Dependence of the in-plane stress of Al4AsP3 (I-42m) on biaxial strain in the (001) plane

The question addressed is at which biaxial strain in the (001) plane the in-plane stress of Al4AsP3 (I-42m) comes to 0.55 GPa, within 0.10 GPa. It is answered with MACE-MPA-0 calculations in MACE 0.3.16. Calculations can be carried out at -1, -0.5, +0.5 and +1 % and at no other settings.

The first run, at -0.5 %, gives -0.58 GPa. Because more stretching needs more tensile stress, and the value so far is too low, the search was moved to +1 %. A value of 1.13 GPa was found.

A straight line through the last two runs reaches the target at about +0.49 %. The nearest available setting, +0.5 %, gives 0.57 GPa. This is within the tolerance, and the search ends after three runs.